Adjustment of the pressure of Au (fcc) by isotropic strain

The question addressed here is what isotropic strain gives Au (fcc) a pressure of -4.4 GPa, within 0.8 GPa. It is answered by a sequence of r2SCAN calculations in the unnamed code. Calculations are available only at the following settings: -1.51, +1.13, +1.73, +4.17 and +5.51 %.

A first calculation at +5.51 % returns -15.2 GPa. So far the result is too low. It is known that compressing the lattice raises the pressure. The search therefore moves to +4.17 %, which yields -12.9 GPa. The straight line defined by the last two runs meets the target at approximately -0.78 %. The next run is therefore made at -1.51 %, the nearest available setting, giving 7.9 GPa. A linear estimate based on the last two results places the target near +1.85 %. The closest setting that can be used is +1.73 %, and it yields -6.7 GPa. From the last two runs, a linear estimate puts the target at about +1.22 %. Of the settings available, +1.13 % lies closest, and there the result is -4.7 GPa. The run at +1.13 %, giving -4.7 GPa, satisfies the target of -4.4 GPa. In all, five runs were made.